The search is for a crystal among 10 crystals that contain cadmium whose band gap is 1.57 eV, within 0.08 eV. Candidates are calculated one at a time with r2SCAN+D3(BJ) in GPAW 26.7.0. The crystal structures had been relaxed beforehand with r2SCAN. The following table gives the known mean atomic mass of every candidate.

```
candidate      structure  mean atomic mass (u)
CdAgAsS3              Cc                  65.2
CdCu2GeSe4         I-42m                  78.5
CsCdIBr2          P4/mmm                 106.4
CdSiAs2            I-42d                  72.6
CdHgS2            P4/mmm                  94.3
KCdHCO3            P-6m2                  30.4
GaIn3Cd2S8            C2                  64.0
Cd2Pb       antifluorite                 144.0
Cd3P2              P-3m1                  79.8
In2CdS4             Ama2                  67.2
```

Previous results for crystals that contain cadmium show mean atomic mass and band gap mostly moving in opposite directions, those with a higher mean atomic mass having a smaller band gap. This guides the selection.

First, Cd2Pb is calculated. Its band gap comes out as 0.00 eV. Since the value is too low, Cd3P2 is chosen next for its lower mean atomic mass of 79.8 u. It yields 0.00 eV. To raise the value, a crystal with a lower mean atomic mass is needed. KCdHCO3, with 30.4 u, gives 1.99 eV. To bring the value down, a crystal with a higher mean atomic mass is needed. GaIn3Cd2S8, with 64.0 u, gives 1.38 eV. Across four runs, the search narrowed the mean atomic mass of the wanted crystal to the interval from 30.4 u to 64.0 u, as the results and the guiding rule require. The candidate list holds no untried crystal in that interval, and the search ends without a result. The closest value obtained was that of GaIn3Cd2S8, 1.38 eV.